Crystals of space group P3m1: matching a target density

Which of 10 crystals of space group P3m1 has a density of 9.685 g/cm³, within 0.300 g/cm³? Each candidate is calculated in turn. The calculations use r2SCAN in VASP 6.6.1.

Each candidate's mean atomic mass is given in the following table.

| candidate | mean atomic mass (u) |
|---|---|
| ZnCu3S4 | 48 |
| HfSnPbC | 129 |
| SiSn5 | 104 |
| Mg3Zn2CdSe6 | 66 |
| MgCdTeS | 74 |
| Ta4SnPbC4 | 110 |
| AuPdSnBi | 158 |
| WSi3C4 | 40 |
| MgCd5Se3S3 | 77 |
| AlIn2P2N | 55 |

Earlier results for crystals of space group P3m1 show a trend. Those with a higher mean atomic mass mostly have a higher density. This guides the choice. The rule applies only to crystals of space group P3m1. A first calculation for MgCdTeS gives 4.232 g/cm³. That is too low. The next candidate has a higher mean atomic mass. It is AuPdSnBi, with a mean atomic mass of 158 u. It gives 11.493 g/cm³. A straight line through the last two results puts the target at a mean atomic mass of about 137 u. Of the remaining candidates, HfSnPbC comes nearest, at 129 u. It gives 9.854 g/cm³. It matches the target of 9.685 g/cm³. The search stops after three runs.